To find a minimum direct gap of 5.634 eV, within 0.100 eV, among 16 crystals that contain lithium, we evaluate the candidates one at a time with HSE06 in VASP. The following table reports the mean nearest-neighbour distance of each candidate as known from earlier calculations.

```
candidate,mean nearest-neighbour distance (Å)
Li4BrN (R-3m),2.0978
Li2Ga2TeS3 (C2),2.3665
Li3VO4 (I-42m),1.8059
Li2CdSnS4 (I-42m),2.4266
Li2Ga2TeO3 (C2),1.9497
LiN3 (C2/m),1.4251
Li6I3N (P-3m1),2.4693
Li2AlGaSe4 (I-4),2.4359
LiPbBr3 (cubic perovskite),3.1985
LiLuRhSb (F-43m),2.8281
Li2TiN2 (P-3m1),1.9856
LiVO3 (R-3),1.7772
Li2ScInS4 (P222_1),2.4497
Li6PIO5 (F-43m),1.8701
Li8SiSnO8 (Amm2),1.8435
Li3NbO4 (I-43m),1.9695
```

Among crystals that contain lithium, a larger mean nearest-neighbour distance mostly goes with a smaller minimum direct gap, as earlier results show. The search uses this to pick candidates.

The search starts with Li2Ga2TeO3, whose minimum direct gap comes out at 3.021 eV. Too low, so we pick a crystal with a smaller mean nearest-neighbour distance. The choice is LiN3, at 1.4251 Å, which gives 5.561 eV. This crystal fits the target of 5.634 eV, and the search concludes after two runs in total.